This search goes through 11 crystals that contain indium until one reaches a maximum zone-centre phonon frequency without LO shift of 134.3 cm⁻¹ within 20.0 cm⁻¹. Calculations use SevenNet-0 in SevenNet, one candidate at a time.

The table lists the bulk modulus of each candidate, taken from earlier calculations.

```
candidate     structure  bulk modulus (GPa)
ScGaIn4N6          P3m1               124.0
AlGaIn3P5           R3m                63.1
InAg3        Cu3Au type                79.2
InCu4Au           F-43m               121.7
KInIr      half-Heusler                42.0
In2BAs2P          I-4m2                58.5
Al3In5P8            R3m                65.3
InAs           wurtzite                39.8
InCuSeS              Cc                52.5
Ga5InAs6             R3                54.1
Ca3In2Bi4          Pnnm                31.0
```

In earlier results for crystals that contain indium, the maximum zone-centre phonon frequency without LO shift is mostly higher where the bulk modulus is higher. The search relies on this within these crystals. First, AlGaIn3P5 is calculated, giving a maximum zone-centre phonon frequency without LO shift of 390.8 cm⁻¹. Since the value is too high, we choose InAs, whose bulk modulus is lower at 39.8 GPa. The result is 189.3 cm⁻¹. The last two results, on a straight line, reach the target at a bulk modulus of about 33.4 GPa. We take Ca3In2Bi4 (31.0 GPa), the nearest remaining, and get 130.3 cm⁻¹. This crystal matches the target of 134.3 cm⁻¹, and the search ends after three runs.